Among 9 crystals that contain tantalum, one with an elastic constant C12 of 111.5 GPa (tolerance 6.0 GPa) is sought. Each candidate is calculated in turn at the PBEsol level in VASP. Values of formation energy for each candidate, from earlier calculations, are listed below.

<table>
<tr><th>candidate</th><th>structure</th><th>formation energy (eV/atom)</th></tr>
<tr><td>LiTaSe3</td><td>R3c</td><td>−0.765</td></tr>
<tr><td>TaAlNiRu</td><td>P4mm</td><td>−0.451</td></tr>
<tr><td>TiTaMoP3</td><td>P3m1</td><td>−0.970</td></tr>
<tr><td>TiTaW2Mo4</td><td>P4/mmm</td><td>−0.143</td></tr>
<tr><td>Ba2LaTaO6</td><td>Fm-3m</td><td>−3.178</td></tr>
<tr><td>ScTaO4</td><td>I-4m2</td><td>−3.268</td></tr>
<tr><td>TaNbC2</td><td>P-4m2</td><td>−0.016</td></tr>
<tr><td>K2TaAsO6</td><td>Fm-3m</td><td>−2.082</td></tr>
<tr><td>TaNi3</td><td>I4/mmm</td><td>−0.382</td></tr>
</table>

Earlier results for crystals that contain tantalum show that those with a higher formation energy mostly have a higher elastic constant C12. This guides the choice of candidates.

ScTaO4 is calculated first and gives 102.1 GPa. Since the value is below the target, Ba2LaTaO6 is chosen next for its higher formation energy of −3.178 eV/atom. It yields 68.5 GPa. With Ba2LaTaO6 the deviation increased, against the expected trend. The formation energy alone does not account for the result, so further runs follow. Since the value is below the target, K2TaAsO6 is chosen next for its higher formation energy of −2.082 eV/atom. It yields 90.6 GPa. A straight line through the last two results puts the target at a formation energy of about −1.046 eV/atom. Of the remaining candidates, TiTaMoP3 comes nearest (−0.970 eV/atom), and it gives 113.6 GPa. This crystal is the one sought, and the search ends.